# Searching crystals of three elements for a given volume per atom

I look among 9 crystals of three elements for one with a volume per atom of 10.189 Å³, within 0.300 Å³. Each candidate is calculated separately with r2SCAN in the unnamed plane-wave code. The mean atomic mass of each candidate is already known and listed below.

```
candidate,structure,mean atomic mass (u)
TaVAl6,P4/mmm,49
HfMoO5,C2/m,51
TaWGe,P3m1,146
Ti3NbN4,Pmmm,37
SrCrO3,cubic perovskite,38
SrPdAs,P6_3/mmc,90
CdAgN,P6_3/mmc,78
TiWGe4,P4/mmm,87
SrW2O6,C2/m,61
```

I choose the candidates using a trend from earlier results: among crystals of three elements, the volume per atom is mostly larger where the mean atomic mass is higher.

My first calculation is for SrPdAs, which gives 23.735 Å³. Too high. The next candidate should have a lower mean atomic mass, so I pick Ti3NbN4 (37 u), which gives 9.816 Å³. I draw a straight line through the last two points and read off a mean atomic mass of about 38 u. Among those left, SrCrO3 (38 u) is nearest, and I get 11.078 Å³. After three runs, I have not found the crystal I am looking for. The results so far and the rule that guided the search put its mean atomic mass between 37 u and 38 u, but none of the candidates I have not yet tried falls in that range. The closest result was for Ti3NbN4, at 9.816 Å³.